**The band gap of crystals that contain germanium and the choice of a crystal**

The task is to find which of 12 crystals that contain germanium has a band gap of 0.76 eV, within 0.10 eV. The band gap is calculated with HSE06 in VASP, one candidate at a time. A word on the structures: they were relaxed with PBEsol before the calculations reported here.

The following table lists the known mean atomic mass of every candidate.

```
candidate	mean atomic mass (u)
HfGe3O8 (Amm2)	43.70
Li2GePbS4 (I-4)	52.74
Ge3Sn3N8 (P-6)	49.01
Si3Ge7 (R3m)	59.27
Mg6SiGe2 (Immm)	35.46
Si2Ge (I-4m2)	42.93
Cs2GeI6 (Fm-3m)	122.21
Sr4Ca4GeSn3 (Pm)	78.30
SiGe5 (P2/m)	65.21
Si2Ge3Sn (C222_1)	65.46
TiZn2GeO6 (R3)	34.73
Si2Ge3Sn (Cmc2_1)	65.46
```

The choice is guided by what earlier results show for crystals that contain germanium: a higher mean atomic mass usually comes with a smaller band gap.

First we calculate Si3Ge7, which gives 1.08 eV. The result lies above the target. We therefore turn to a crystal with a higher mean atomic mass, namely SiGe5 (65.21 u), and obtain 0.83 eV. The search ends with SiGe5, whose value of 0.83 eV is close enough to 0.76 eV. It took two runs.